Si2Ge (C2/c): which thickness of a hydrogen-capped film with (001) faces gave the minimum direct gap we were after

What we set out to find was the thickness of a hydrogen-capped film with (001) faces that brought the minimum direct gap of Si2Ge (C2/c) to 0.98 eV within 0.03 eV, using BLYP calculations in VASP. All the crystal structures had been relaxed beforehand with PBE, and those were the structures the calculations used. Only the settings 6.5, 9.7, 12.9 and 16.2 Å are admissible for the calculations.

At 12.9 Å, the starting point, the calculation gave 0.85 eV.
The value was below the target, but a single point did not show the direction, so we tried 9.7 Å next and got 0.99 eV.
This result was close enough to the target of 0.98 eV, and the search ended after two runs.